**Selection of a crystal by electronic permittivity from crystals of space group Pm**

We sought, among 11 crystals of space group Pm, a crystal with an electronic permittivity of 3.807 to within 0.100. Candidates were calculated one after another with PBEsol using the unnamed plane-wave code.

As a starting point, the table below lists the band gap of each candidate as obtained in earlier calculations.

```
candidate	band gap (eV)
ScAlB2N4	2.12
Y7ScO12	2.68
Mg4Te3Se	2.00
Ba4ClF7	6.02
AlGaInB5N8	2.55
SiC3N4	1.30
HfSi3Ge2N8	2.63
Cs4Sn4BrCl11	2.94
HfSi7C8	1.69
Ca4BrClF6	5.01
LaBr2Cl	3.28
```

Earlier results for crystals of space group Pm show that those with a larger band gap mostly have a lower electronic permittivity. This trend was used to guide the choice among the candidates.

We began with Y7ScO12, for which the electronic permittivity is 4.943. To lower the result, we selected a crystal with a larger band gap: Cs4Sn4BrCl11, at 2.94 eV. Its calculation yields 3.840. As this value matches the target within the tolerance, the search ends with this crystal, after two runs in total.